### Biaxial strain in the (001) plane required for a target minimum direct gap in Si2GeC (I-42d)

Which biaxial strain in the (001) plane brings the minimum direct gap of Si2GeC (I-42d) to 1.84 eV, within 0.02 eV? PBE0@PBE calculations in GPAW 26.7.0 are made at several settings to find out. The crystal structures were relaxed beforehand with r2SCAN. The available settings are limited to -1, 0, +1 and +2 %.

A first calculation at +1 % yields 1.58 eV. Since the value is too low and its trend unknown, the next run goes to +2 % and gives 1.42 eV. A linear estimate points to roughly −0.6 %, so the next run is at the nearest setting, −1 %. It gives 1.83 eV. This meets the target of 1.84 eV within the tolerance, and the search stops after three runs.

All runs are listed below in the order in which they were carried out.

| strain (%) | minimum direct gap (eV) |
|---|---|
| 1 | 1.58 |
| 2 | 1.42 |
| −1 | 1.83 |